Finding the share of C replaced by N that gives Sc4C3 (R-3m) a chosen distance to the site's neighbours

The aim is to find the share of C replaced by N at which Sc4C3 (R-3m) has a distance to the site's neighbours of 2.3829 Å, within 0.0020 Å. The runs use LDA in the unnamed plane-wave code. Runs can be made at 0, 4.76, 8.33 and 16.67 % only.

A first calculation at 16.67 % yields 2.3487 Å. A result that is too low at an extreme setting leaves settings on one side only. The search therefore continued with 8.33 %. This run gave 2.3576 Å. The direction was right, but the step was too short. A run at 0 % follows. The result is 2.3828 Å. The value is within the tolerance of the target, so the search stopped.